The task is to find, among 14 crystals of space group Cmcm that contain oxygen, a crystal whose density is 5.543 g/cm³. A deviation of 0.200 g/cm³ is allowed. The calculations use PBE in VASP, one crystal after another.

We start from the mean atomic mass, which is known for all candidates:

| candidate | mean atomic mass (u) |
|---|---|
| NaMgVO4 | 23.18 |
| Lu3NbO7 | 66.35 |
| ZnSeO4 | 34.72 |
| Y2TiO5 | 38.21 |
| CdSeO4 | 42.56 |
| SrMgTeO | 63.88 |
| VCrO4 | 27.82 |
| BaCaTi2O6 | 36.91 |
| CaCuTeO | 61.81 |
| FePO4 | 25.14 |
| LiTaO3 | 47.18 |
| NbCrO4 | 34.82 |
| TaCrO4 | 49.49 |
| HgIrO3 | 88.16 |

Among crystals of space group Cmcm that contain oxygen, a higher mean atomic mass mostly goes with a higher density. This is known from earlier results, and it guides our choice.

1. The search begins with ZnSeO4, which gives 4.455 g/cm³.
2. The value is below the target. The next candidate should have a higher mean atomic mass. We take CdSeO4, whose mean atomic mass is 42.56 u. The result is 4.634 g/cm³.
3. A linear estimate from the last two results gives a mean atomic mass of about 82.37 u. Among the crystals left, HgIrO3 is nearest, at 88.16 u. There we get 10.855 g/cm³.
4. By a linear estimate, the target needs a mean atomic mass of about 49.22 u. The nearest crystal left is TaCrO4, with 49.49 u. Its value is 6.318 g/cm³.
5. Draw a straight line through the last two points. It meets the target near a mean atomic mass of 42.88 u. The closest remaining candidate is LiTaO3 (47.18 u). The result is 5.432 g/cm³.

The search ends here, since this crystal is the one we looked for.